I was looking for one among 14 films that contain antimony with a surface energy of 0.69 J/m², to within 0.02 J/m². Each candidate was calculated in turn in SevenNet 0.13.0 using SevenNet-l3i5.

The mean nearest-neighbour distance of each candidate was already known from earlier calculations:

| candidate | crystal structure | film | mean nearest-neighbour distance (Å) |
|---|---|---|---|
| NaFe2Sb2(100) | I4/mmm | 6.9 Å | 2.6249 |
| GaIn2SbAs2(11-20) | P3m1 | 8.8 Å | 2.5988 |
| AlSb(110) | zinc blende | 13.2 Å | 2.6713 |
| GaInSbP(11-20) | R3m | 8.4 Å | 2.5295 |
| Al2Ga3Sb4P(100) | Imm2 | 6.4 Å | 2.5638 |
| KAg2SbTe4(100) | I-42m | 14.6 Å | 2.8563 |
| Al4GaSb5(100) | Imm2 | 4.4 Å | 2.6447 |
| In3SbAsP(11-20) | P3m1 | 8.7 Å | 2.6686 |
| AlB2Sb2As(11-20) | P3m1 | 3.8 Å | 2.1714 |
| InAlSb2(11-20) | P3m1 | 6.7 Å | 2.7066 |
| GaSb(100) | I-4m2 | 13.6 Å | 2.8442 |
| FeSb2(010) | Pnnm | 12.9 Å | 2.5462 |
| In3Sb2As(11-20) | P3m1 | 9.0 Å | 2.7750 |
| Li4CuAgSb2(11-20) | R3m | 4.6 Å | 2.6532 |

Earlier results for films that contain antimony showed that those with a larger mean nearest-neighbour distance mostly had a lower surface energy, so I used that to guide the choice. The search began with InAlSb2(11-20), for which I got 0.34 J/m². Too low, so I moved to a smaller mean nearest-neighbour distance and tried GaInSbP(11-20), whose mean nearest-neighbour distance is 2.5295 Å. The result was 0.24 J/m². The step to GaInSbP(11-20) led away from the target, against expectation, so the mean nearest-neighbour distance did not tell the whole story. The search continued. Since the value was too low, I went for AlB2Sb2As(11-20), with a smaller mean nearest-neighbour distance of 2.1714 Å. It came out at 0.68 J/m². That matched the target of 0.69 J/m² within the tolerance, which made this crystal the answer.